The question is this. At what pressure does the transverse speed of sound of Al2O3 (R-3c) reach 6.28 km/s, within 0.01 km/s? We answer it with PBEsol calculations in VASP. Only a fixed set of settings is allowed: 0, 1.5, 3, 4.5 and 6 GPa.

Run one, at 0 GPa, returns 6.25 km/s. Starting at an extreme setting gave a value that was too low. Only one direction is now open. The next run uses 3 GPa and returns 6.32 km/s. On a straight line through the last two results, the target lies at about 1.3 GPa. At 1.5 GPa, the nearest available setting, we get 6.28 km/s. That lies within the tolerance. The search is complete after three runs.